We had 12 point defects in crystals that contain nitrogen and wanted one with a defect formation energy of 5.21 eV, give or take 0.30 eV. Each candidate took its own PBEsol calculation in VASP 6.6.1, one after the other. Earlier calculations had already given us the outward shift of the neighbours of all the candidates. They are listed here.

```json
[
  {"candidate": "YSc2In2N5", "crystal structure": "Cm", "defect": "Sc vacancy (site 2 of 2), cell of 29 atoms", "mean outward shift of neighbours (Å)": 0.18},
  {"candidate": "Hf2CN", "crystal structure": "R-3m", "defect": "Hf vacancy (next to 6 C), cell of 31 atoms", "mean outward shift of neighbours (Å)": 0.07},
  {"candidate": "Al6GaInN8", "crystal structure": "Pm", "defect": "N vacancy (site 1 of 8), cell of 31 atoms", "mean outward shift of neighbours (Å)": -0.06},
  {"candidate": "GaAlN2", "crystal structure": "P4/mmm", "defect": "Ga vacancy, +0.8% biaxial strain in the (001) plane, cell of 31 atoms", "mean outward shift of neighbours (Å)": 0.09},
  {"candidate": "Ti2AlN", "crystal structure": "P6_3/mmc", "defect": "N vacancy, cell of 31 atoms", "mean outward shift of neighbours (Å)": 0.05},
  {"candidate": "Y2ScInN4", "crystal structure": "R3m", "defect": "In-on-Y antisite (site 1 of 2), cell of 32 atoms", "mean outward shift of neighbours (Å)": 0.02},
  {"candidate": "ZrTi2N3", "crystal structure": "P-3m1", "defect": "N vacancy (next to 3 Ti and 3 Zr), cell of 23 atoms", "mean outward shift of neighbours (Å)": 0.05},
  {"candidate": "AlGa2AsN2", "crystal structure": "P3m1", "defect": "Al-on-Ga antisite (4-fold site), cell of 24 atoms", "mean outward shift of neighbours (Å)": -0.02},
  {"candidate": "Sc2AlIn2N5", "crystal structure": "R3m", "defect": "Al-on-In antisite (site 1 of 2), cell of 40 atoms", "mean outward shift of neighbours (Å)": -0.13},
  {"candidate": "AlGa2N3", "crystal structure": "I-4m2", "defect": "Ga-on-Al antisite, cell of 30 atoms", "mean outward shift of neighbours (Å)": 0.05},
  {"candidate": "La2TiMoN4", "crystal structure": "P-6m2", "defect": "Mo vacancy, cell of 31 atoms", "mean outward shift of neighbours (Å)": 0.17},
  {"candidate": "Al2Ga3InN6", "crystal structure": "P3m1", "defect": "In-on-Ga antisite (site 2 of 3), cell of 36 atoms", "mean outward shift of neighbours (Å)": 0.16}
]
```

The choice was guided by earlier results for point defects in crystals that contain nitrogen, where those with a larger outward shift of the neighbours mostly also had a higher defect formation energy.

1. First up was the Ga-on-Al antisite in AlGa2N3. Its defect formation energy was 1.75 eV.
2. Since the result was below the target, we moved to a larger outward shift of the neighbours and took the In-on-Ga antisite in Al2Ga3InN6 (0.16 Å), which gave 1.46 eV.
3. The In-on-Ga antisite in Al2Ga3InN6 broke the rule of thumb and moved away from the target, so more than outward shift of the neighbours was at play. The search went on. To bring the value up, the next pick had a larger outward shift of the neighbours. It was the Sc vacancy in YSc2In2N5, whose outward shift of the neighbours was 0.18 Å, and the result was 9.28 eV.
4. Joining the last two results with a straight line, we put the target at an outward shift of the neighbours of roughly 0.17 Å. We took the Mo vacancy in La2TiMoN4, the closest one left at 0.17 Å, and got 5.41 eV.

That result met the target, and we were done after four runs.